## Finding the biaxial strain in the (0001) plane that gives AcN (wurtzite) a chosen mean nearest-neighbour distance

The question is which biaxial strain in the (0001) plane brings the mean nearest-neighbour distance of AcN (wurtzite) to 2.5378 Å, within 0.0010 Å. Runs with TPSS in VASP are used to find it. The search is restricted to -0.75, 0, +0.75 and +1.5 %, since runs are possible at these settings alone.

A first calculation is made at 0 %. It yields 2.5466 Å. The value obtained so far was too high. It is known that stretching a crystal usually moves its atoms apart. The next run therefore used -0.75 %, on the side this points to. It gave 2.5382 Å. With this result, the target of 2.5378 Å is met within the tolerance. The search is complete.